The question is which biaxial strain in the (0001) plane gives Ba2TeS (R-3m) a volume per atom of 36.2 Å³, within 0.1 Å³. It is answered by calculations with PBEsol, carried out in Quantum ESPRESSO 7.5. Calculations are available only at the following settings: -1.5, -0.75, 0, +0.75 and +1.5 %.

The search begins at +0.75 %, which gives 36.8 Å³.

Because stretching a crystal usually gives it more volume, a value that is too high points the search towards 0 %, where the result is 36.6 Å³.

Drawing a straight line through the last two results gives about -1.50 % for the target. The run is made at -1.5 %, the nearest available setting, and yields 36.0 Å³.

On a straight line through the two latest runs, the target falls at about -1.00 %. At -0.75 %, the nearest setting, the value is 36.3 Å³.

The result agrees with the target of 36.2 Å³ within the tolerance, so the search stops here.